The question addressed is which of 9 crystals that contain nitrogen reaches a band gap of 5.4 eV, within 0.2 eV. The band gap is obtained candidate by candidate from PW91 calculations in GPAW.

Earlier calculations provide the mean nearest-neighbour distance for every candidate, as given in the following table.

```
candidate  structure  mean nearest-neighbour distance (Å)
MoN2        P6_3/mmc                                1.619
ScAlGaN3        P3m1                                2.126
GaAlN2          P3m1                                1.926
AlN         wurtzite                                1.904
GaN         wurtzite                                1.987
InN         wurtzite                                2.177
ScInN2          R-3m                                2.281
Al3As2N        I-4m2                                2.232
BN          wurtzite                                1.565
```

Among crystals that contain nitrogen, a larger mean nearest-neighbour distance has in earlier results mostly gone with a smaller band gap, and the selection is guided accordingly. Starting with ScAlGaN3, one obtains a band gap of 1.4 eV. This is too low, so a crystal with a smaller mean nearest-neighbour distance is taken next. The choice is MoN2, with a mean nearest-neighbour distance of 1.619 Å, and it gives 1.1 eV. For MoN2 the result departs from the target rather than approaching it. The mean nearest-neighbour distance therefore cannot be the sole guide, and further candidates are examined. Since the result is too low, the search moves to a smaller mean nearest-neighbour distance. The candidate BN, whose mean nearest-neighbour distance is 1.565 Å, gives 5.3 eV. Accordingly, this is the crystal sought, and the search is concluded.